## Selecting among films that contain indium by electron affinity

This part of the data set looks for a crystal among 10 films that contain indium whose electron affinity is 3.1 eV, to within 0.1 eV. Candidates are calculated one after the other with RPBE+D3 in GPAW 26.7.0. The calculations start from crystal structures that had previously been relaxed with PBEsol.

The table below shows the band gap of every candidate, as known from earlier calculations.

| candidate | crystal structure | film | band gap (eV) |
|---|---|---|---|
| K2In3I5(001) | – | 12 Å, K at the surface | 2.13 |
| InP(110) | – | 8 Å, P at the surface | 1.40 |
| GaIn2Sb3(11-20) | P3m1 | 9.0 Å | 0.80 |
| InAs(110) | zinc blende | 10.8 Å | 0.75 |
| In3Au2I5(001) | – | 12 Å, Au at the surface | 1.17 |
| In2SbP(110) | – | 8 Å, Sb at the surface | 0.57 |
| GaInSbN(11-20) | P3m1 | 7.7 Å | 0.22 |
| Al2In2PN3(010) | Cm | 8.8 Å | 0.96 |
| GaInAsN(11-20) | P3m1 | 7.5 Å | 0.66 |
| In3Tl2I5(001) | – | 12 Å, Tl at the surface | 1.58 |

In earlier results for films that contain indium, a smaller electron affinity mostly appears together with a larger band gap, and the search used this relation to decide which candidates to calculate. The search starts with GaInAsN(11-20), whose electron affinity comes out at 4.3 eV. The result is too high. A crystal with a larger band gap is chosen next, namely In3Tl2I5(001), with 1.58 eV, and the calculation gives 3.1 eV. That result matches the target of 3.1 eV, so this crystal is the one that was sought.